Finding the share of Te replaced by S at which FeTe2 (Pnnm) reaches a target lattice parameter b

To locate the share of Te replaced by S at which FeTe2 (Pnnm) attains a lattice parameter b of 6.2347 Å within 0.0400 Å, we performed SevenNet-l3i5 calculations in SevenNet 0.13.0 at several settings. Runs are available at 0, 25, 50, 75 and 100 % and at no other setting.

The first run, at 25 %, gives 6.0751 Å.

This value is too low, and since a single run does not show which way to go, a second run is made at 75 %. It gives 5.6624 Å.

Drawing a straight line through the two most recent results, we estimate that the target is reached near 6 %. We therefore run at 0 %, the closest available setting, and obtain 6.2226 Å.

Since this falls inside the tolerance, the search ends, after three runs in total.

The complete sequence of runs, from the first to the last, is given in the following table.

| share replaced (%) | b (Å) |
|---|---|
| 25 | 6.0751 |
| 75 | 5.6624 |
| 0 | 6.2226 |